The question here is at which pressure the lattice parameter a of Ti (P6/mmm) reaches 4.58 Å, within 0.01 Å. We answer it with PBE calculations in GPAW. The available settings are limited to 0, 2, 4 and 8 GPa.

Our first try is at 4 GPa, which gives 4.52 Å. Our current value is too low, and pressure usually shortens the lattice parameters. The search therefore moves to 2 GPa, which gives 4.55 Å.

A linear estimate from the last two runs points to about 0.0 GPa. The nearest setting we can use is 0 GPa, and it gives 4.58 Å. This is close enough to the target, and no further runs are needed.